**The shear modulus of crystals with the zinc-blende structure: finding a suitable crystal**

In this exercise, the shear modulus of 13 crystals with the zinc-blende structure is calculated candidate by candidate with SevenNet-l3i5 in SevenNet 0.13.0, until one is found at 20.27 GPa within 2.00 GPa.

The volume per atom of each candidate is known from earlier calculations and is listed in the following table.

\begin{tabular}{lr}
\hline
candidate & volume per atom (Å³) \\
\hline
InN & 16.2 \\
CdS & 26.2 \\
ZnSe & 23.6 \\
GeSn & 28.9 \\
InSb & 36.7 \\
MnSe & 26.2 \\
CdTe & 36.4 \\
GaN & 11.8 \\
HfC & 16.0 \\
TaC & 14.1 \\
GePb & 33.5 \\
InP & 26.4 \\
InAs & 29.7 \\
\hline
\end{tabular}

The choice is guided by a tendency seen in earlier results for crystals with the zinc-blende structure: a larger volume per atom mostly goes with a lower shear modulus. For HfC, the first candidate, the shear modulus is found to be 41.33 GPa. The value lies above the target, which points to a crystal with a larger volume per atom. For ZnSe, with 23.6 Å³, the result is 20.83 GPa. The value is within the tolerance of the target, and this crystal is the one sought.